Which share of Sc replaced by Al gives ScN (rock salt) a volume per atom of 9.94 Å³, to within 0.20 Å³? We find out by calculating with r2SCAN in VASP. We can only run calculations at 0, 25, 50, 75 and 100 %, so those are the settings we have to work with.

Running first at 100 %, we get 8.20 Å³. Starting at an end of the range, we get a value that is too low. That leaves one direction to search in. 75 % comes next and gives 9.20 Å³.

A straight line through our last two results says about 56 %. We pick 50 %, the setting nearest to it, and get 10.05 Å³. We now hit 9.94 Å³ within the tolerance, which finishes the search after three runs.

This table collects the runs described above, in the order we did them.

```json
[
  {"share replaced (%)": 100, "volume per atom (Å³)": 8.20},
  {"share replaced (%)": 75, "volume per atom (Å³)": 9.20},
  {"share replaced (%)": 50, "volume per atom (Å³)": 10.05}
]
```